Searching crystals that contain lithium for a target effective electron mass

Our task is to find, among 9 crystals that contain lithium, a crystal with an effective electron mass of 1.2 mₑ, within 0.1 mₑ. Each candidate is calculated in turn with LDA, using VASP 6.6.1. The starting point for these calculations was a set of structures already relaxed with PBE.

The following table summarises the minimum direct gap for all candidates, as obtained in earlier calculations.

\begin{tabular}{lrr}
\hline
candidate & structure & minimum direct gap (eV) \\
\hline
Li3Bi2PS6 & P-3m1 & 0.498 \\
NaLiPdH4 & I-4m2 & 2.164 \\
LiAlIr4O8 & F-43m & 0.782 \\
Li2TaNbSe6 & R3 & 0.394 \\
LiScIr4O8 & F-43m & 1.194 \\
Cs2LiSbBr6 & Amm2 & 0.499 \\
Li2TaSbO6 & R-3 & 3.198 \\
Li2MgSi2O6 & R-3 & 3.700 \\
Li2TaPO6 & R-3 & 3.798 \\
\hline
\end{tabular}

Earlier results for crystals that contain lithium show that those with a larger minimum direct gap mostly have a larger effective electron mass, and this guides our choice among the candidates.

1. The search opens with LiAlIr4O8, whose calculated effective electron mass is 0.5 mₑ.
2. As the last result is too low, we pick Li2MgSi2O6, whose minimum direct gap of 3.700 eV is larger, and find 0.4 mₑ.
3. Contrary to the rule of thumb, Li2MgSi2O6 took us further from the target, which shows that the minimum direct gap does not decide everything. The search goes on. Since the value is too low, the search turns to a larger minimum direct gap, choosing Li2TaPO6 (3.798 eV). It gives 1.2 mₑ.

Since this is within the tolerance of the target, this crystal is the one we were looking for.